Goal: among 12 crystals of space group P6_3mc, find one with a band gap of 3.5 eV within 0.2 eV. Each candidate is calculated in turn with r2SCAN using the unnamed code. Already known for every candidate is its mean atomic mass, given here.

| candidate | mean atomic mass (u) |
|---|---|
| BN | 12 |
| CdBr2 | 91 |
| ZnO | 41 |
| CdSe | 96 |
| PbI2 | 154 |
| SnS2 | 61 |
| SnO | 67 |
| LiBH4 | 4 |
| LaN | 76 |
| LiGeN | 31 |
| LiF | 13 |
| MgSe | 52 |

For crystals of space group P6_3mc, a higher mean atomic mass has mostly gone with a smaller band gap in earlier results. The choice is guided by that.

First up: CdSe, with a band gap of 1.1 eV. Below target, so the search moves to a lower mean atomic mass: MgSe at 52 u gives 3.4 eV. The search ends here, after two runs: this crystal meets the target, 3.5 eV.